The search covers 13 films that contain arsenic and looks for an electron affinity of 3.48 eV within 0.04 eV. Each candidate is calculated in turn with HSE06 in VASP. Structure relaxation was done separately, with PBE.

The band gap of every candidate is known from earlier calculations and is listed below.

```
candidate           crystal structure                    film  band gap (eV)
AlGa2SbAs2(11-20)                P3m1                  10.4 Å           1.32
Al2InSb2As(11-20)                P3m1                   4.4 Å           2.13
Al4SbAs3(11-20)                   R3m                  10.4 Å           1.17
AlGaInAs3(100)                   Imm2                   6.2 Å           0.86
Al5B5As8P2(11-20)                   –   9 Å, P at the surface           1.03
Mg2Sn2BiAs3(11-20)                  –  9 Å, Bi at the surface           0.80
InAs(10-10)                  wurtzite                   3.8 Å           1.98
Ga2In2AsP3(11-20)                 R3m                   6.1 Å           1.15
GaIn2Sb2As(010)                  Imm2                   6.7 Å           0.58
Al5As2P3(100)                       –  8 Å, As at the surface           2.05
Al4AsP3(11-20)                    R3m                   7.9 Å           2.04
Ga2InSbAs2(11-20)                P3m1                  10.7 Å           1.31
Al5AsP4(100)                      I-4                  13.2 Å           1.04
```

Among films that contain arsenic, earlier results show that a larger band gap mostly goes with a smaller electron affinity. This guides the choice of candidates.

Run 1: GaIn2Sb2As(010), giving 4.38 eV. The result lies above the target, so the search moves to a larger band gap. InAs(10-10), at 1.98 eV, gives 3.50 eV. This crystal is the match, found after two runs.